At which pressure does the density of FeNi3 (Cu3Au type) reach 9.02 g/cm³, within 0.02 g/cm³? Calculations with PBE in the unnamed plane-wave code answer this. Only a discrete set of settings can be examined here, namely -2, -1, 0, 0.3, 0.7, 1.5, 3, 7.5 and 10 GPa.

A first calculation at 0 GPa yields 8.65 g/cm³. It helps here to recall that pressure raises the density. The value obtained so far is too low, so the next run uses 0.7 GPa, on the side this indicates, and yields 8.68 g/cm³.

A linear estimate from the last two runs places the target near 8.63 GPa. We take the nearest available setting, 7.5 GPa, and obtain 8.96 g/cm³. A straight line through the last two runs reaches the target at about 8.96 GPa. The nearest setting available is 10 GPa, which gives 9.05 g/cm³. Neither 7.5 GPa nor 10 GPa gives a result within the tolerance, although the target of 9.02 g/cm³ lies between them and they are neighbours among the available settings. Of the two, 10 GPa is closer, at 9.05 g/cm³. Drawing a straight line between the two results, one reaches the target at about 9.17 GPa.